A screen of crystals of space group I4/mcm for a chosen maximum zone-centre phonon frequency without LO shift

Among 17 crystals of space group I4/mcm, we looked for one with a maximum zone-centre phonon frequency without LO shift of 260.29 cm⁻¹, within 40.00 cm⁻¹. The maximum zone-centre phonon frequency without LO shift was calculated with MACE-MPA-0 in MACE 0.3.16, candidate by candidate.

Earlier calculations gave the mean nearest-neighbour distance of each candidate. The table lists them.

```
candidate  mean nearest-neighbour distance (Å)
Th2InH4                                  2.261
Mg2Ni                                    2.654
Ba2Mg                                    3.803
Ta2Si                                    2.610
LaLuO3                                   2.223
Th2Pd                                    3.069
SrZrO3                                   2.221
TlSe                                     2.937
AlGaS2                                   2.462
CaTiO3                                   2.061
ScAlO3                                   1.920
Co2Cu                                    2.252
AgAs2                                    2.520
Co2Ir                                    2.340
Th2GaH4                                  2.250
GaInS3                                   2.481
ScBiO3                                   2.160
```

Earlier results for crystals of space group I4/mcm showed a pattern. Those with a larger mean nearest-neighbour distance mostly had a lower maximum zone-centre phonon frequency without LO shift. This guided the choice. A first calculation on Th2GaH4 gave a maximum zone-centre phonon frequency without LO shift of 1208.68 cm⁻¹. Too high. The next candidate needed a larger mean nearest-neighbour distance. Ba2Mg had 3.803 Å and gave 129.25 cm⁻¹. The value fell short, so we moved to a smaller mean nearest-neighbour distance. Th2Pd, at 3.069 Å, gave 123.74 cm⁻¹. The result for Th2Pd moved away from the target. This went against the rule of thumb. So mean nearest-neighbour distance was not all that counted. The search went on. To bring the value up I need a smaller mean nearest-neighbour distance, so I calculate TlSe (2.937 Å) and find 183.70 cm⁻¹. Fitting a straight line to the last two results gave a mean nearest-neighbour distance of about 2.768 Å. The next run was on Mg2Ni, with 2.654 Å. The value was 265.44 cm⁻¹. With 265.44 cm⁻¹, Mg2Ni was close enough to 260.29 cm⁻¹. The search used five runs.